Calculations with PBEsol in VASP were used to find the biaxial strain in the (11-20) plane at which the density of HfSi2N4 (R3m) is 7.02 g/cm³, within 0.01 g/cm³. There are no runs outside -3, -2, -1 and 0 %, so intermediate settings cannot be checked.

Starting at 0 % gives 6.85 g/cm³.

The value so far is too low. Since stretching a crystal usually lowers its density, the next setting to try is −1 %, which gives 6.93 g/cm³.

The last two runs, joined by a straight line, reach the target at roughly −2.1 %. At −2 %, the nearest possible setting, the result is 7.00 g/cm³.

Right direction, too short. Going further, to −3 %, gives 7.05 g/cm³.

Neither −3 % nor −2 % gets within the tolerance, although the two are neighbours and their results enclose 7.02 g/cm³. Closest: −2 % (7.00 g/cm³). If the value varied linearly between them, the target would be reached at about −2.4 %.

For reference, here are the runs in the sequence they were done.

\begin{tabular}{lr}
\hline
strain (\%) & density (g/cm³) \\
\hline
0 & 6.85 \\
-1 & 6.93 \\
-2 & 7.00 \\
-3 & 7.05 \\
\hline
\end{tabular}